The aim is the strain along the line at right angles to a shortest lattice vector under uniaxial stress giving BNO2 (single layer) a band gap of 3.15 eV, within 0.01 eV, found by PBE0@PBE calculations in GPAW. Before these calculations, the structures were relaxed with PBEsol. Results are available solely for -1, -0.5, 0, +0.5 and +1 %.

The first run, at 0 %, gives 3.19 eV. This is too high, and the direction is not yet known, so a second run is made at +0.5 %, giving 3.21 eV.

A linear estimate places the target at about -1.00 %. The run at the nearest setting, -1 %, yields 3.14 eV. As this lies within the tolerance, no further runs are needed. The search took three runs.